Si3Sn (P-4m2): the strain along [110] under uniaxial stress that gives the wanted volume per atom

The strain along [110] under uniaxial stress at which the volume per atom of Si3Sn (P-4m2) reaches 24.21 Å³, within 0.01 Å³, is sought by calculations with GFN1-xTB in tblite 0.8.0. No settings other than 0, +0.75, +1.5 and +2.25 % were considered in the runs.

A first run at 0 % gives 24.09 Å³. The result is too low, and stretching a crystal usually gives it more volume. The next setting is therefore +0.75 %, for which 24.15 Å³ is obtained. A linear estimate from the last two runs places the target at about +1.50 %, so the nearest available setting, +1.5 %, is used. It gives 24.20 Å³. This result lies within the tolerance, so no further runs are made.